# Finding the thickness of a film with (11-20) faces at which Ga2CO (P3m1) has the surface energy we want

The goal is a surface energy of 0.879 J/m² for Ga2CO (P3m1), within 0.008 J/m². We look for the thickness of a film with (11-20) faces that gives it. The runs use MACE-MPA-0 in MACE. The catch is that runs exist for 5, 6.6, 8.3 and 9.9 Å and for nothing in between.

We start at 6.6 Å. The result is 0.777 J/m². That is too low. One run does not tell us which way to go, so we try 9.9 Å. It gives 0.729 J/m². Wrong direction. The next run is at 5 Å, on the other side. The result is 0.879 J/m². That result falls inside the tolerance. The search ends here, with three runs in total.